The aim is to find the biaxial strain in the (001) plane giving LuYGa2In4 (Pmm2) a density of 8.167 g/cm³, accurate to 0.010 g/cm³. Each run is a PBEsol calculation in GPAW. Any answer must be taken from the settings that can actually be run, which are 0, +1, +2 and +3 %.

The search begins with a run at 0 %, giving 8.271 g/cm³.

The value so far is too high. Since stretching a crystal usually lowers its density, the next run moves to +1 %, which gives 8.170 g/cm³. That is close enough to the target of 8.167 g/cm³, and the search stops after two runs.